Search over strain along [001] under uniaxial stress for a target mean nearest-neighbour distance in TiO2 (P4_2/mnm)

For TiO2 (P4_2/mnm) we set out to find the strain along [001] under uniaxial stress at which its mean nearest-neighbour distance reaches 1.9596 Å, within 0.0003 Å, by calculation with PBEsol in VASP 6.6.1. The calculations could only be carried out at 0, +1, +2 and +3 %, so the answer has to be read from these settings.

Our starting point was 0 %, where the calculation gave 1.9444 Å. Since stretching a crystal usually moves its atoms apart, and the value found so far was too low, the search shifted to +2 %, where the result was 1.9597 Å. The run at +2 % gave 1.9597 Å, which satisfies the target of 1.9596 Å. In total the search took two runs. Exactly 1.9596 Å would, on interpolating between the runs, be reached at about +1.99 %.